**The minimum direct gap of crystals of space group Cm: a search for a target value**

The question is this. Which of 10 crystals of space group Cm has a minimum direct gap of 0.439 eV, within 0.100 eV? The minimum direct gap is calculated for one candidate at a time, with r2SCAN in VASP. Earlier calculations give the volume per atom for every candidate. The following table lists them.

```
candidate	volume per atom (Å³)
Ag2HgSiTe3S	29.4
Ag2HgSiTeSe3	27.1
Hf2SnPb3O9	14.1
Cd4TeSe2S	29.5
Mg2GePbO4	13.3
ScAl2B5As8	17.2
Ge2Bi2Te5	33.4
Mg2SiSnO6	11.6
Al2Ga2As3P	22.2
AlGa2B3N6	8.5
```

We draw on earlier results for crystals of space group Cm. In these, a larger volume per atom usually comes with a smaller minimum direct gap. The search is guided accordingly.

The search starts with Mg2GePbO4, which gives 2.019 eV.

This is too high. The next candidate should have a larger volume per atom. We take Al2Ga2As3P, with a volume per atom of 22.2 Å³. It gives 1.506 eV.

Too high. We move to a larger volume per atom and select Ag2HgSiTe3S, with 29.4 Å³. There the value is 0.634 eV.

A straight line through the last two results puts the target at a volume per atom of about 31.0 Å³. Of the remaining candidates, Cd4TeSe2S comes nearest, at 29.5 Å³. It gives 0.886 eV.

Against expectation, Cd4TeSe2S moved away from the target. The volume per atom is a useful guide, but not a complete one. We proceed. Since the value is above the target, a candidate with a larger volume per atom is chosen: Ge2Bi2Te5, at 33.4 Å³. Its result is 0.440 eV.

The search is complete after five runs. This is the crystal sought.